Target: a band gap of 4.346 eV, within 0.200 eV. Candidates: 11 crystals that contain magnesium. Method: LDA in Elk, one calculation per candidate. The structures used here had been relaxed beforehand with a different method, PBE+D3(BJ).

Here is the mean atomic mass of every candidate, which is known beforehand.

| candidate | structure | mean atomic mass (u) |
|---|---|---|
| MgIBr | P3m1 | 77 |
| MgPbO2 | P4mm | 66 |
| MgCdPI | P3m1 | 74 |
| MgI2 | CdI2 type | 93 |
| MgCl2 | Pmma | 32 |
| Mg2PBr | R3m | 40 |
| MgCl2 | P-4m2 | 32 |
| MgCl2 | CdI2 type | 32 |
| MgBr2 | CdI2 type | 61 |
| MgH2O2 | P-3m1 | 12 |
| MgCd2Cl6 | P-31m | 51 |

The choice is guided by a trend seen earlier for crystals that contain magnesium: those with a higher mean atomic mass tend to have a smaller band gap. Candidate one is MgPbO2, and it gives 1.616 eV. That is too low, so a crystal with a lower mean atomic mass is next: MgCl2 (Pmma), whose mean atomic mass is 32 u. It gives 4.020 eV. Below target. Next is MgH2O2, chosen for its lower mean atomic mass (12 u), and it gives 4.328 eV. This crystal fits the target, and the search ends here.